The density of Al6SbAs3P2 (Cm) was calculated with VASP at the r2SCAN level for several values of the share of Al replaced by In, until a value of 5.12 g/cm³ was reached within 0.09 g/cm³. The available settings are restricted to 0, 16.7, 66.7, 83.3 and 100 %.

At 0 %, a value of 3.43 g/cm³ was obtained. The first run was performed at an end of the range of settings and fell short of the target. The remaining candidates therefore lay on one side only, and the calculation was repeated with 66.7 %, giving 4.82 g/cm³.

From a straight line through the two most recent points, the target is expected at about 81 %. The run at 83.3 %, the nearest available setting, yielded 5.08 g/cm³. The target of 5.12 g/cm³ is thus met within the tolerance, and the search was concluded after three runs.